Using SIESTA with WC, I determine at which biaxial strain in the (0001) plane the density of ScInN2 (R-3m) is 6.38 g/cm³, to within 0.02 g/cm³. I can run the calculations only at the following settings: -2.4, -1.2, 0, +1.2 and +2.4 %.

I begin with a run at 0 % and obtain 6.50 g/cm³. So far the value is too high. It is known that stretching a crystal usually lowers its density. I therefore choose +1.2 % as the next setting and obtain 6.39 g/cm³. That meets the target of 6.38 g/cm³ within the tolerance, and the search ends after two runs.